Finding the biaxial strain in the (0001) plane that gives In4Sb2AsP (R3m) the right mean nearest-neighbour distance

This search looks for the biaxial strain in the (0001) plane that brings the mean nearest-neighbour distance of In4Sb2AsP (R3m) to 2.6806 Å, to within 0.0007 Å, using PBE in VASP 6.6.1. Runs are available at -1.5, -1, -0.5 and 0 % and at no other settings.

The first run, at 0 %, gives 2.6948 Å. So far the result is too high. Physics offers a guide here: stretching a crystal usually moves its atoms apart. Following that hint, the next run uses −1 % and yields 2.6854 Å. On a linear estimate, the target lies at about −1.51 %. The nearest setting that can be used is −1.5 %, and it gives 2.6808 Å. That is within the tolerance, so the search ends there, after three runs.